Among 14 crystals that contain lithium, we look for a volume per atom of 12.11 Å³ with a tolerance of 0.60 Å³. The volume per atom of each candidate is calculated with PBE in VASP 6.6.1, one at a time.

For every candidate, the mean atomic mass is already known. It is listed in the table below.

| candidate | structure | mean atomic mass (u) |
|---|---|---|
| LiAgAs | P4/nmm | 63.2 |
| Li2HgI4 | P6/mmm | 103.2 |
| Li2H | I4_1/amd | 5.0 |
| LiReS2 | R-3m | 64.3 |
| LiAuS2 | I4/mcm | 67.0 |
| Li2ZrN3 | P4/mmm | 24.5 |
| LiH2 | R-3m | 3.0 |
| LiPr3N2 | P-3m1 | 76.3 |
| NaLi5 | P6/mmm | 9.6 |
| RbLiAlH4 | F-43m | 17.6 |
| Li2TiO2 | P6/mmm | 18.7 |
| NaLi2 | CdI2 type | 12.3 |
| LiBe4 | P-43m | 8.6 |
| LiAs5 | P6_3/mcm | 63.6 |

Earlier results for crystals that contain lithium show that those with a higher mean atomic mass mostly have a larger volume per atom. This rule guides the choice of the next candidate.

The first calculation is for RbLiAlH4 and gives 18.06 Å³.

This is too high, so the next candidate should have a lower mean atomic mass. We take LiH2, whose mean atomic mass is 3.0 u. It gives 6.80 Å³.

From the last two results, a straight line points to a mean atomic mass near 9.9 u. NaLi5 is nearest among those left, with 9.6 u, and gives 21.18 Å³.

Linear estimate from the last two results: mean atomic mass about 5.4 u. The nearest remaining candidate, Li2H at 5.0 u, gives 11.65 Å³.

The result lies within the tolerance around the target, which makes this crystal the answer to the search.